For GaS (P6_3/mmc), the task is to locate the strain along [1-100] under uniaxial stress that gives a minimum direct gap of 2.49 eV, with a tolerance of 0.02 eV. The runs are done with HSE06@PBE in GPAW 26.7.0. The atomic positions and cell shapes had already been relaxed with PBE+D3(BJ) before the present calculations. It is worth keeping in mind that the runs are limited to a fixed set of settings, namely -1.5, -0.75, 0, +0.75 and +1.5 %.

At -1.5 %, the starting point, the result is 2.70 eV. Since the first run, made at the end of the range, gave a value that was too high, every setting that could lower it lies on the same side. We take 0 % next and find 2.56 eV.

A linear estimate based on the last two runs places the target at roughly +0.75 %. At +0.75 %, the closest setting we can use, the result is 2.48 eV. This is within the tolerance of the target, so the search ends here.